Calculations with LDA in Quantum ESPRESSO were run on one candidate at a time to find which of 12 sheets that contain selenium had an electron affinity of 5.67 eV, within 0.06 eV. The geometries had been relaxed with a different method, r2SCAN+D3(BJ), prior to these calculations. The following values of band gap, one per candidate, came from earlier calculations.

| candidate | form | band gap (eV) |
|---|---|---|
| WSe2 | 4 layers | 1.1 |
| MoSe2 | single layer | 1.5 |
| Zr2Se3S | single layer | 0.5 |
| ZrSe3 | 2 layers | 0.3 |
| MoSeS | single layer | 1.6 |
| MoTeSe | 4 layers | 0.4 |
| NbSeSBr2 | 2 layers | 1.0 |
| BiSbSe3 | single layer | 0.6 |
| Hf2TiSe3S3 | single layer | 0.2 |
| Mo2TeSe2S | 2 layers | 1.2 |
| AlSe | single layer | 1.5 |
| ZrSn3Se8 | 2 layers | 0.2 |

The choice was guided by earlier results for sheets that contain selenium: in most of them, a larger band gap came with a smaller electron affinity.

The first calculation, for BiSbSe3, gave 5.28 eV.

The result was below the target, so the next candidate had a smaller band gap. This was ZrSe3 (0.3 eV), which gave 5.15 eV.

The result for ZrSe3 moved away from the target, against the rule of thumb, so band gap was not all that counted. The search continued. To bring the value up toward the target, Hf2TiSe3S3 was taken next for its smaller band gap of 0.2 eV. The result was 5.65 eV.

The tolerance was met with this crystal, and the search ended.